# Screening films that contain arsenic for a wanted ionisation energy

We want to find, among 15 films that contain arsenic, one with an ionisation energy of 4.83 eV (within 0.03 eV). Each candidate is calculated in turn using PBE in the unnamed plane-wave code.

Earlier calculations give the band gap for every candidate, listed below.

| candidate | crystal structure | film | band gap (eV) |
|---|---|---|---|
| AlAs(10-10) | wurtzite | 6.9 Å | 1.62 |
| Ga2SbAs(11-20) | P3m1 | 6.3 Å | 0.53 |
| GaIn4As5(100) | Imm2 | 8.6 Å | 0.84 |
| CdAs(001) | Pbca | 12.3 Å | 0.38 |
| Ga4SbAs2P(010) | Cm | 4.1 Å | 1.45 |
| Al2Ga2AsP3(010) | Cm | 3.9 Å | 1.99 |
| Ga4SbAsP2(11-20) | R3m | 10.2 Å | 0.70 |
| AlInAs2(11-20) | R3m | 4.2 Å | 1.76 |
| AlGaBAs3(11-20) | P3m1 | 3.8 Å | 1.61 |
| GaInAsN(11-20) | R3m | 3.7 Å | 1.24 |
| GaInSbAs(11-20) | R3m | 6.6 Å | 0.22 |
| Ga2InAs3(010) | Imm2 | 12.5 Å | 0.67 |
| Al2Ga2AsN3(010) | Cm | 6.8 Å | 1.33 |
| CuAsS(010) | Pnma | 5.7 Å | 0.94 |
| Al2AsP(11-20) | R3m | 6.0 Å | 0.37 |

For films that contain arsenic, earlier results show that those with a larger band gap mostly have a higher ionisation energy. That helps decide which candidate to try next.

The first candidate, CdAs(001), gives 4.48 eV. This is too low. Going to a larger band gap leads to CuAsS(010), at 0.94 eV, which gives 4.93 eV. The linear estimate from the last two results is a band gap of roughly 0.82 eV. GaIn4As5(100), with 0.84 eV, is the closest of those left, and its result is 4.91 eV. Too high, so the next choice is Ga4SbAsP2(11-20), whose band gap is smaller at 0.70 eV. The result is 4.84 eV. So this is the one, and the search ends after four runs.